Runs with rSCAN in GPAW 26.7.0 search for the biaxial strain in the (001) plane that brings the volume per atom of Li6AsClO5 (F-43m) to 11.65 Å³, within 0.01 Å³. Runs are possible only at 0, +0.75, +1.5 and +2.25 %.

At 0 %, the first result is 11.47 Å³. Current value: too low. It is known that stretching a crystal usually gives it more volume. Accordingly, +0.75 % comes next and gives 11.56 Å³. Drawing a straight line through the last two results puts the target at about +1.50 %. The run at +1.5 %, the nearest setting, gives 11.65 Å³. Here the search ends, since the result is within the tolerance.